Which of 12 crystals of space group P-6 that contain phosphorus has a mean nearest-neighbour distance of 2.3903 Å, to within 0.0200 Å? Candidates are calculated one after another with PBE in VASP 6.6.1. The mean atomic mass of each candidate is already known and is listed below.

```
candidate   mean atomic mass (u)
GaNi6SnP                   63.51
Sr3Hg3As2P                116.16
Ca3Ag3BiP2                 79.42
Ca3Ag3SbP2                 69.73
TaNbP2                     83.95
ScIr6AsP3                 124.19
Ge3Sn3P5N3                 55.07
Ca3Ag3AsP2                 64.52
Fe6AsP2                    52.44
ScRh6AsP3                  75.48
Mn3Co3As2P                 58.05
Ta2NbP3                    91.29
```

In earlier results for crystals of space group P-6 that contain phosphorus, those with a higher mean atomic mass have, for the most part, a larger mean nearest-neighbour distance. The selection of candidates takes this into account.

Calculated first, GaNi6SnP gives a mean nearest-neighbour distance of 2.3340 Å. This lies below the target. With its higher mean atomic mass of 69.73 u, Ca3Ag3SbP2 is calculated next and gives 2.8218 Å. Linear estimation from the two latest results points to a mean atomic mass near 64.23 u. The remaining candidate closest to this is Ca3Ag3AsP2 (64.52 u), for which the result is 2.7842 Å. After three runs, the search is closed without a result. The rule used to select candidates, taken together with the values already computed, places the required mean atomic mass between 63.51 u and 64.52 u. No untried candidate lies in this range. Of the crystals examined, GaNi6SnP came nearest, with 2.3340 Å.